The question addressed here is what biaxial strain in the (0001) plane gives LaPd5 (P6/mmm) an in-plane stress of −4.18 GPa, to within 0.70 GPa. Each step is a calculation with r2SCAN, carried out in VASP 6.6.1. The available settings are limited to -3, -1.5, +1.5 and +3 %.

The first run, at +3 %, gives 5.29 GPa. The current value is too high, and more stretching needs more tensile stress. The search therefore continued with −1.5 %, which produced −3.87 GPa. The result falls within the tolerance, which completes the search.